The question was which of 9 crystals of space group R-3 had a minimum direct gap of 3.7 eV, within 0.1 eV. The minimum direct gap was calculated for one candidate at a time with r2SCAN in Quantum ESPRESSO. Prior to these calculations, PBEsol had been used to relax the crystal structures.

The search made use of the mean atomic mass, known for every candidate, as listed in the following table.

| candidate | mean atomic mass (u) |
|---|---|
| HfAg2MoO6 | 58.6 |
| LiNbO3 | 29.6 |
| LiNbF6 | 26.7 |
| TiZnO3 | 32.2 |
| Sc2O3 | 27.6 |
| HfZnO3 | 58.4 |
| CdPtH6 | 39.2 |
| MgSiO3 | 20.1 |
| Li8HfO6 | 22.0 |

For crystals of space group R-3, a higher mean atomic mass had mostly coincided with a smaller minimum direct gap in earlier results, so candidates were selected with this in mind. Starting with CdPtH6, the minimum direct gap was found to be 2.8 eV. The result was too low. A candidate with a lower mean atomic mass was therefore chosen, TiZnO3 at 32.2 u, and it gave 3.7 eV. With this result the crystal being looked for had been found, after two runs.